For MgZnTl2H6 (Fm-3m), the biaxial strain in the (110) plane giving a minimum direct gap of 0.695 eV (within 0.006 eV) is determined by a series of PBEsol runs in VASP 6.6.1. Calculations are available for 0, +0.8, +1.6 and +2.4 % only.

The search is started at 0 %, which gives 0.769 eV.

The first run was made at the extreme setting and gave a value that is too high, so only settings on one side remain. The next run, at +1.6 %, gives 0.693 eV. This result lies within the tolerance, so no further runs are made.